Tuning YNiSb (half-Heusler) to a set band gap through the biaxial strain in the (001) plane

This entry searches for the biaxial strain in the (001) plane at which YNiSb (half-Heusler) has a band gap of 0.242 eV, within 0.005 eV. All runs use PBEsol+SOC in GPAW 26.7.0. Relaxation of the structures was done earlier, with PBEsol. Runs are available only at -3.6, -2.4, -1.2 and 0 %.

First run: 0 %, giving 0.275 eV.
Since the first value was too high and came from an end setting, the search can only move one way. It moves to -2.4 %, which gives 0.208 eV.
The last two runs, joined by a straight line, point to about -1.2 %. The closest available setting is -1.2 %, which gives 0.243 eV.
This is within the tolerance. The search ends.